We look for a crystal with a bulk modulus of 48.2 GPa, give or take 5.0 GPa, among 9 crystals that contain aluminium. The calculations use PBEsol in VASP and are done for one candidate at a time.

Before the search, we gather the formation energy of each candidate from earlier calculations into a table.

| candidate | structure | formation energy (eV/atom) |
|---|---|---|
| ScAl2N3 | I-4m2 | −1.494 |
| Al2Si2O7 | Fd-3m | −2.752 |
| AlIn4P5 | I-4m2 | −0.267 |
| Al3CuP2S2 | P-4m2 | −0.691 |
| Al3SbAs2 | P3m1 | −0.291 |
| AlGaInAs3 | P3m1 | −0.278 |
| Al3SbAsP | Cm | −0.342 |
| Al2GaBiAs2 | I-4m2 | −0.164 |
| Al2InSb3 | I-4m2 | −0.090 |

Since earlier results for crystals that contain aluminium show the bulk modulus mostly falling as the formation energy rises, we choose candidates with this in mind.

Our first choice is Al3SbAsP, which gives 69.2 GPa. Since the value is too high, we look for a higher formation energy. Al2InSb3, at −0.090 eV/atom, gives 50.0 GPa. We have found the crystal we were looking for, which ends the search.